Among 12 crystals that contain aluminium, one with a Young's modulus of 404 GPa, within 10 GPa, is sought. Each candidate gets a separate PET-OMAD-S calculation in UPET 0.3.1.

The formation energy of every candidate is known from earlier calculations:

<table>
<tr><th>candidate</th><th>formation energy (eV/atom)</th></tr>
<tr><td>AlGa2In2P5 (R3m)</td><td>−0.32</td></tr>
<tr><td>GaAlP2 (I-42d)</td><td>−0.48</td></tr>
<tr><td>Ti2NbAl5 (P4/mmm)</td><td>−0.36</td></tr>
<tr><td>Sc3AlN4 (Pm-3m)</td><td>−1.80</td></tr>
<tr><td>TiAl3 (I4/mmm)</td><td>−0.41</td></tr>
<tr><td>ZnAlSbTe (R3m)</td><td>−0.26</td></tr>
<tr><td>Sc2AlIn2N5 (R-3m)</td><td>−0.97</td></tr>
<tr><td>Al2GaInSb3As (Pm)</td><td>−0.14</td></tr>
<tr><td>Al6Cu2Ru (I4/mmm)</td><td>−0.20</td></tr>
<tr><td>AlGa2In2P5 (Cm)</td><td>−0.34</td></tr>
<tr><td>ZrHfAlN3 (I4mm)</td><td>−1.60</td></tr>
<tr><td>AlAg (NiAs type)</td><td>−0.09</td></tr>
</table>

For crystals that contain aluminium, earlier results show formation energy and Young's modulus mostly moving in opposite directions. A higher formation energy therefore points to a lower Young's modulus. Candidate one is Sc2AlIn2N5, at 283 GPa. This is too low, so the next candidate has a lower formation energy: ZrHfAlN3, at −1.60 eV/atom. It gives 402 GPa. That matches the target of 404 GPa, so this is the crystal sought. The search ends after two runs.